Screening crystals that contain sulfur for a given density

The search covers 11 crystals that contain sulfur, with the goal of a density of 5.83 g/cm³ to within 0.20 g/cm³. Candidates are calculated one by one with RPBE+D4 as implemented in GPAW 26.7.0.

Before the search, the mean atomic mass of all candidates is known. The values are given below.

```
candidate    structure  mean atomic mass (u)
ZnS           wurtzite                    49
MnS        zinc blende                    43
ZrS2         CdI2 type                    52
PtS2         CdI2 type                    86
HgS          rock salt                   116
MnS          rock salt                    43
SnS2         CdI2 type                    61
TaS2         CdI2 type                    82
ZrS          rock salt                    62
TiS2         CdI2 type                    37
TaS2          P6_3/mmc                    82
```

For crystals that contain sulfur, earlier results show a general trend: where the mean atomic mass is higher, the density is mostly higher. This trend guides the choice.

The search begins with SnS2, and the calculation gives 4.65 g/cm³. This is too low, so the next candidate should have a higher mean atomic mass: TaS2 (CdI2 type), with 82 u. It gives 7.40 g/cm³. The last two results, joined by a straight line, indicate a mean atomic mass of about 70 u. The next candidate is therefore ZrS, whose mean atomic mass of 62 u is closest, and the calculation gives 5.93 g/cm³. Since this result is within the tolerance of the target value, the search among the candidates is complete.